Our goal: tune the pressure until the volume per atom of BaSe (rock salt) comes to 33.072 Å³, to within 0.200 Å³. Each run is a rev-vdW-DF2 calculation done in VASP. The settings we can run are 0, 2, 4 and 8 GPa, and those are the only ones available to us.

A first run at 0 GPa gives 35.919 Å³. Here the physics tells us where to go: pressure lowers the volume per atom. Our value is too high, so we step to 4 GPa and get 33.000 Å³. That is within the tolerance of the target, so the search ends here.